We want to find the share of Ga replaced by In at which Ga2O3 (R-3c) has a band gap of 1.081 eV, give or take 0.080 eV. To find it, we run PBEsol in VASP 6.6.1. Runs exist for 0, 25, 50, 75 and 100 %. Those are the only settings we can pick from.

Our first setting is 75 %, and it gives 1.314 eV. The result is too high. To find out which direction helps, we make a second run at 25 %, which comes out at 2.096 eV.

A straight line through the last two results hits the target at roughly 90 %. The nearest setting to that is 100 %, which gives 1.086 eV. This result is within the tolerance, which ends the search.